Among 12 crystals of space group I-42m, one with a band gap of 3.30 eV, within 0.20 eV, is sought. Candidates are calculated one at a time with revTPSS in VASP. Structures had been relaxed with PBEsol before these calculations.

Already known for all candidates is the mean atomic mass:

| candidate | mean atomic mass (u) |
|---|---|
| CaHfAl2O6 | 37 |
| In4SbP3 | 84 |
| Hf3SnO8 | 65 |
| MnAg2SnS4 | 65 |
| SrCaPb2S6 | 73 |
| In4AsP3 | 78 |
| HfAl2PbO6 | 54 |
| ZrHf3O8 | 63 |
| In4BiP3 | 95 |
| Hf3TiO8 | 59 |
| LaYAl2O6 | 38 |
| BaSrPb2S6 | 83 |

In earlier results for crystals of space group I-42m, the band gap is mostly smaller where the mean atomic mass is higher. Candidates are chosen accordingly.

MnAg2SnS4 comes first and gives 0.00 eV. To bring the value up, CaHfAl2O6 with a lower mean atomic mass (37 u) is calculated next: 3.16 eV. The value falls inside the tolerance, so the search stops with this crystal.